Our aim is a crystal with a transverse speed of sound of 3.176 km/s, within 0.200 km/s, among 12 crystals of three elements. We calculate candidates one after the other with PET-OMAD-S in UPET.

Earlier calculations provide the mean nearest-neighbour distance of each candidate, listed below.

| candidate | mean nearest-neighbour distance (Å) |
|---|---|
| MgTiB4 (Pmmm) | 1.968 |
| Sc3GaN4 (Pm-3m) | 2.210 |
| TaNbB2 (Amm2) | 2.137 |
| Si7SnC8 (F-43m) | 1.903 |
| Si5Ge6Pb (C2) | 2.418 |
| YGa5N6 (P2/m) | 2.099 |
| NbSiC2 (P3m1) | 1.964 |
| YSc2N3 (I4/mmm) | 2.211 |
| Y4Se3S (Pm-3m) | 2.814 |
| LiLaGe (P6_3mc) | 2.824 |
| In2SbP3 (P-6m2) | 2.757 |
| InBN2 (P-4m2) | 1.777 |

Among crystals of three elements, a larger mean nearest-neighbour distance mostly goes with a lower transverse speed of sound, according to earlier results. The search uses this to pick candidates.

First we calculate In2SbP3 and obtain 2.092 km/s.

We are below the target and move to a smaller mean nearest-neighbour distance: Si5Ge6Pb, at 2.418 Å, yields 2.738 km/s.

By linear estimate from the last two results, the target lies near a mean nearest-neighbour distance of 2.188 Å. The closest remaining candidate, Sc3GaN4 at 2.210 Å, gives 5.510 km/s.

The last value lies above the target, so the next candidate needs a larger mean nearest-neighbour distance. We choose YSc2N3 (2.211 Å), which gives 5.410 km/s.

After four runs, the search stops here. The results point to a mean nearest-neighbour distance between 2.211 Å and 2.418 Å for the wanted crystal, yet no untried candidate lies in that interval. The nearest value comes from Si5Ge6Pb, with 2.738 km/s.